**A crystal with the wanted Young's modulus among crystals of space group Cm that contain copper**

Task: among 13 crystals of space group Cm that contain copper, locate one whose Young's modulus lies within 3.00 GPa of 183.63 GPa. Each candidate gets its own EAM calculation in LAMMPS 22 Jul 2025. Earlier calculations give the volume per atom for each candidate, listed in the table below.

```json
[
  {"candidate": "Co2Ni3Cu", "volume per atom (Å³)": 11.18},
  {"candidate": "Cu4AgPt", "volume per atom (Å³)": 13.03},
  {"candidate": "CoNi4Cu", "volume per atom (Å³)": 11.17},
  {"candidate": "CoCu", "volume per atom (Å³)": 11.47},
  {"candidate": "Co3NiCu2", "volume per atom (Å³)": 11.31},
  {"candidate": "CoCu5Pt", "volume per atom (Å³)": 11.71},
  {"candidate": "Co5Cu", "volume per atom (Å³)": 11.23},
  {"candidate": "Cu3Ag2Pt", "volume per atom (Å³)": 14.20},
  {"candidate": "Ni3Cu5", "volume per atom (Å³)": 11.63},
  {"candidate": "Co2Ni3Cu2", "volume per atom (Å³)": 11.22},
  {"candidate": "Co2CuPt", "volume per atom (Å³)": 11.87},
  {"candidate": "Co4NiCu5", "volume per atom (Å³)": 11.50},
  {"candidate": "NiCu2Pt", "volume per atom (Å³)": 11.73}
]
```

Among crystals of space group Cm that contain copper, a larger volume per atom mostly goes with a lower Young's modulus, according to earlier results. The search uses this to pick candidates. First candidate: Cu4AgPt. Its Young's modulus comes out at 77.70 GPa. Too low. We pick CoNi4Cu with a smaller volume per atom of 11.17 Å³ and obtain 185.54 GPa. This crystal is the one the search looks for, so it stops here.